In this part we want to find the pressure at which the lattice parameter c of V5CN4 (R-3m) reaches 35.419 Å, within 0.020 Å. To answer this we ran calculations with PET-MAD-S 1.6 in UPET 0.3.1. The runs were limited to 0, 3, 6 and 9 GPa, so no other settings were available to us.

The first run, at 0 GPa, gives 35.555 Å.

Since pressure usually shortens the lattice parameters and our value was too high, it made sense to try 3 GPa next. That run gave 35.432 Å.

That is within the tolerance, so the search stops here.